Here the candidates are 11 crystals of space group C2/m that contain oxygen, and the target is a density of states near the Fermi level of 0.11 states/eV per atom within 0.01 states/eV per atom. We compute it with PBE in VASP for one crystal at a time. From earlier calculations we have the following values of volume per atom for the candidates.

| candidate | volume per atom (Å³) |
|---|---|
| Ba2PbBiO6 | 16.72 |
| Ba2TiRuO6 | 13.56 |
| Mg3CuO4 | 9.68 |
| Sr2TaSnO6 | 14.37 |
| CuAgO2 | 13.08 |
| BaBiO3 | 17.07 |
| In4TeSeO4 | 19.71 |
| AlCo2CuO4 | 10.28 |
| SnO | 19.53 |
| Ca2VTeO6 | 12.65 |
| Sr2HfRuO6 | 13.14 |

For crystals of space group C2/m that contain oxygen, earlier results suggest a simple rule: a larger volume per atom usually means a lower density of states near the Fermi level. We let this rule steer the search. The first candidate is Mg3CuO4, and its density of states near the Fermi level comes out as 0.32 states/eV per atom. The value exceeds the target, so Ba2PbBiO6, with a larger volume per atom of 16.72 Å³, comes next and gives 0.11 states/eV per atom. So this is the crystal we were looking for.